The pressure required for a given minimum direct gap of Mg2ZnCdO4 (R3m)

Calculations with PBE in VASP 6.6.1 are used to find the pressure at which the minimum direct gap of Mg2ZnCdO4 (R3m) comes to 1.39 eV, allowing a deviation of 0.01 eV. It should be understood that results can be obtained solely at 0, 1.5, 3 and 4.5 GPa.

A first calculation at 3 GPa yields 1.42 eV.
As the result is too high and its dependence on the setting is not yet known, a second run is carried out at 0 GPa. The value obtained is 1.35 eV.
On a linear estimate from the preceding two runs, the target should be met near 1.7 GPa. The next run is at 1.5 GPa, the nearest setting available, and gives 1.39 eV.
This value lies within the tolerance, so no further runs are needed.

The table below records each run in the sequence in which it was performed.

```
pressure (GPa)  minimum direct gap (eV)
3                                  1.42
0                                  1.35
1.5                                1.39
```